At which biaxial strain in the plane normal to [111] does the band gap of Si (diamond) reach 0.73 eV, within 0.01 eV? Calculations with r2SCAN in the unnamed code can answer this. Runs were possible at a fixed set of settings only. These were -2.5, -1.67, -1.25, -0.83, -0.42 and 0 %.

The first run is at 0 %. It gives 0.78 eV.

With -0.83 %, the value is 0.71 eV. This setting comes next because the first run, at one end of the range, gave a value that was too high. Only one side was left to try.

Draw a straight line through the last two points. It reaches the target near -0.59 %. At -0.42 %, the nearest option, the result is 0.74 eV.

The target is reached, and the search ends after three runs.